Which of these 12 crystals that contain germanium has a minimum direct gap of 1.370 eV, within 0.200 eV? We calculate the minimum direct gap one candidate at a time with AM05 in Quantum ESPRESSO 7.5. We used structures already relaxed with PBEsol and did not relax them again. Listed below is the known mean atomic mass for each of the candidates.

```
candidate,mean atomic mass (u)
Si3GeO8 (C2),23.7
Mg2GeO4 (spinel),26.5
Hf5GeN8 (F-43m),76.9
Si2Ge (I-4m2),42.9
GeO2 (P3_221),34.9
Si2GeO6 (C2),25.0
Si5Ge3 (P-43m),44.8
GeO2 (I-42d),34.9
GeO2 (P3_121),34.9
Si3Ge3N8 (Pm),29.6
Hf2GeO6 (C2),58.4
Si2GeO6 (C222),25.0
```

The choice follows a trend seen for crystals that contain germanium. Earlier results show that a higher mean atomic mass mostly comes with a smaller minimum direct gap.

First up is Si2GeO6 (C2), which gives 4.913 eV. Since that is too high, we choose Hf2GeO6, with a higher mean atomic mass of 58.4 u, and obtain 4.373 eV. Too high, which points to a higher mean atomic mass. Hf5GeN8, at 76.9 u, gives 0.749 eV. After three runs, the picture is this: the rule points to a mean atomic mass somewhere from 58.4 u to 76.9 u, and we have no untried candidate inside that range. The nearest result came from Hf5GeN8, with 0.749 eV.